This section looks for a transverse speed of sound of 11.1 km/s among 9 elemental crystals, with a tolerance of 0.1 km/s. Calculations use MACE-MPA-0 in MACE and are done one by one.

The mean nearest-neighbour distance of each candidate is known from earlier calculations:

| candidate | mean nearest-neighbour distance (Å) |
|---|---|
| Al (P6_3/mmc) | 2.8432 |
| Ir (fcc) | 2.7271 |
| Pt (fcc) | 2.8119 |
| Sn (fcc) | 3.3870 |
| Ta (bcc) | 2.8740 |
| Au (fcc) | 2.9462 |
| Si (Cmcm) | 2.3469 |
| C (P4_32_12) | 1.5490 |
| Ac (fcc) | 3.9972 |

Earlier results for elemental crystals show that those with a larger mean nearest-neighbour distance mostly have a lower transverse speed of sound. This guides the choice. A first calculation on Ir gives 3.2 km/s. This is too low. A crystal with a smaller mean nearest-neighbour distance is next: C, with 1.5490 Å. It gives 11.1 km/s. This crystal is the one that was looked for.